In this exercise, we look for the biaxial strain in the (001) plane at which Ge (diamond) has a strain normal to the plane of -0.8 %, to within 0.2 %. The calculations use PBEsol in Quantum ESPRESSO 7.5. In this exercise, calculations are limited to -2.4, -1.2, +1.2 and +2.4 %.

Starting at +2.4 %, we obtain -1.9 %. We move to +1.2 %, since the value so far is too low and a crystal that is stretched in a plane usually gets thinner across it. This run gives -0.9 %. That is close enough to the target of -0.8 %, and we stop after two runs.